Our aim is a density of 7.387 g/cm³ for SnPb2Te2Se (P-3m1), within 0.005 g/cm³, by choosing the strain along [11-20] under uniaxial stress. We find the right setting through PBEsol calculations done with CP2K. We are restricted here to a fixed set of settings, namely -1.2, 0, +1.2 and +2.4 %.

At −1.2 %, the first calculation yields 7.487 g/cm³. The result is too high. Physics helps with the next choice here: stretching a crystal usually lowers its density. Following this, we move to +1.2 %, which gives 7.418 g/cm³. By a linear estimate through the last two runs, the target lies near +2.3 %. The run at +2.4 %, the nearest available setting, gives 7.384 g/cm³. The result is within the tolerance of the target value, so no further runs are needed. In total the search took three runs.